We want to find the pressure at which Al2Ga (C2/c) has a lattice parameter b of 8.252 Å, with a tolerance of 0.010 Å. To do this, we run PBEsol calculations in GPAW at several settings. Runs were not possible at arbitrary settings. We could use 4, 8, 12 and 16 GPa and no others.

We begin at 8 GPa and obtain 8.336 Å.

The result so far is too high. Since pressure usually shortens the lattice parameters, the next setting should lie on the side that corrects this, so we ran 16 GPa, which gave 8.176 Å.

A linear estimate from the last two runs puts the target at roughly 12.2 GPa. The nearest setting available is 12 GPa, and the run there yields 8.247 Å.

This result meets the target within the tolerance, so we stopped the search at this point.